At what pressure does Mg2Sn (antifluorite) reach a minimum optical phonon frequency of 189.7 cm⁻¹, within 1.0 cm⁻¹? I worked it out with MACE-MPA-0 calculations in MACE. The only settings I can do runs at are 0, 1, 2 and 3 GPa.

At 2 GPa the first calculation gives 203.4 cm⁻¹. The value is above the target, and with a single point I can't tell the direction, so I tried 1 GPa next, which gives 197.1 cm⁻¹. Fitting a straight line to the last two points puts the target near -0.2 GPa, so I ran the closest available setting, 0 GPa, and got 190.2 cm⁻¹. So 0 GPa does it, with 190.2 cm⁻¹, close enough to 189.7 cm⁻¹. It took three runs.